Target lattice parameter a for ZnS (zinc blende): search over share of S replaced by Se

The question for ZnS (zinc blende) is which share of S replaced by Se gives a lattice parameter a of 5.7407 Å within 0.0100 Å. Runs with PET-OMat-S in UPET settle it. Runs are possible only at 0, 25, 50, 75 and 100 %, so the answer is limited to these settings.

A first run at 25 % yields 5.5195 Å. Too low, but a single run does not tell us the direction. At 0 % the result is 5.4471 Å.

Since the last step moved away from the target, we try 50 % on the other side. The result is 5.5928 Å. The last step went the right way but not far enough, so we continue to 100 %. It gives 5.7393 Å. This is within the tolerance, so the search stops here.